At which strain along [100] under uniaxial stress does the density of MgCd3Se4 (Amm2) come to 4.650 g/cm³, within 0.005 g/cm³? I tried to answer this with revPBE calculations in VASP. Only the following settings could be computed: -3, -1.5, 0, +1.5 and +3 %.

The first calculation, at 0 %, comes out at 4.693 g/cm³. So far the value was too high. It is well established that stretching a crystal usually lowers its density, so the next setting to try was +1.5 %, and it gave 4.671 g/cm³.

Fitting a straight line to the last two runs points to about +2.9 %. The nearest setting, +3 %, gives 4.651 g/cm³. That result lies within the tolerance, so three runs were all it took.